Searching crystals that contain sodium for a given bulk modulus

Among 10 crystals that contain sodium, I look for one with a bulk modulus of 86 GPa, allowing 5 GPa either way. Each candidate is calculated separately with PBEsol in VASP 6.6.1.

The following table lists the mean nearest-neighbour distance for every candidate, as known from earlier calculations.

| candidate | structure | mean nearest-neighbour distance (Å) |
|---|---|---|
| NaLiS | half-Heusler | 2.6631 |
| NaTaN2 | R-3m | 2.1997 |
| NaSr2AsI2 | P-6m2 | 3.1696 |
| NaLiAl2O4 | C222_1 | 1.8505 |
| NaHgSb | P4/nmm | 3.0351 |
| Na4SiGeO6 | Cm | 1.8820 |
| KNa3H4 | Pm-3m | 2.5282 |
| NaYSe2 | R-3m | 2.8846 |
| Na2AlCoO4 | C2/m | 2.0198 |
| RbNa3F4 | Pm-3m | 2.5162 |

I choose the next candidate using a trend from earlier results: in crystals that contain sodium, a larger mean nearest-neighbour distance mostly comes with a lower bulk modulus.

My first calculation is for KNa3H4, and it gives 21 GPa.

Since the value is too low, I choose a crystal with a smaller mean nearest-neighbour distance, namely Na4SiGeO6 at 1.8820 Å. Its result is 61 GPa.

The value falls short of the target, so I move to NaLiAl2O4, whose mean nearest-neighbour distance of 1.8505 Å is smaller. The calculation gives 87 GPa.

This is the crystal I was looking for, so the search ends here.